Aim: among 12 crystals that contain aluminium, find one with a bulk modulus of 187.2 GPa, within 5.0 GPa. Candidates are calculated one by one with PET-OMat-S in UPET. Earlier calculations give the volume per atom of each candidate, as listed below.

```
candidate	volume per atom (Å³)
Al2PdO4 (spinel)	10.720
Al3CoCu (P3m1)	14.212
Al6Co2CuIr3 (P-3m1)	13.060
Y2AlGaPd8 (Cmmm)	17.767
Al5In3P4N4 (Cm)	16.907
AlGaCo2Cu2Ru2 (P4mm)	12.512
CrAlInCu (P4mm)	15.398
AlRuBi2O6 (R-3)	11.925
Sc4AlGaN6 (C2/m)	10.814
Al2InSb2As (Imm2)	29.796
AlGa2In3P6 (C2)	23.510
Al6SbN5 (Cm)	13.016
```

Earlier results suggest a rule for crystals that contain aluminium. Those with a larger volume per atom mostly show a lower bulk modulus, and the next candidate is picked accordingly.

1. Starting with Al6SbN5, the result is 98.4 GPa.
2. Below the target, so the search moves to a smaller volume per atom. Al2PdO4, with 10.720 Å³, gives 183.1 GPa.

That result meets the target of 187.2 GPa, and the search stops after two runs.